Finding the uniaxial strain along z that gives Ti (hcp) the wanted volume per atom

We look for the uniaxial strain along z at which Ti (hcp) has a volume per atom of 17.80 Å³, within 0.02 Å³, and run PBE calculations in the unnamed code to find it. The workflow accepts only -3, -2.5, -1.5, -1, -0.5, 0, +0.5, +1.5, +2, +2.5 and +3 % as settings, so the answer has to come from this list.

Our first run uses 0 % and returns 17.42 Å³. With the value too low, we turn to +1.5 %, because stretching a crystal usually gives it more volume. This run gives 17.68 Å³. From the last two runs, a linear estimate gives about +2.19 %. The nearest setting we can use is +2 %, and it gives 17.76 Å³. The direction is right but the step falls short. A run at +3 % gives 17.94 Å³. The runs at +2 % and +3 % enclose the target, so we pick +2.5 % between them and obtain 17.85 Å³. We find no setting that hits 17.80 Å³. The results for +2 % and +2.5 % sit on either side of it, both outside the tolerance. Of the two, +2 % is closer, with 17.76 Å³. A straight line through both results crosses 17.80 Å³ near +2.22 %.

The table gives the full list of runs in the order in which they were made.

| strain (%) | volume per atom (Å³) |
|---|---|
| 0 | 17.42 |
| 1.5 | 17.68 |
| 2 | 17.76 |
| 3 | 17.94 |
| 2.5 | 17.85 |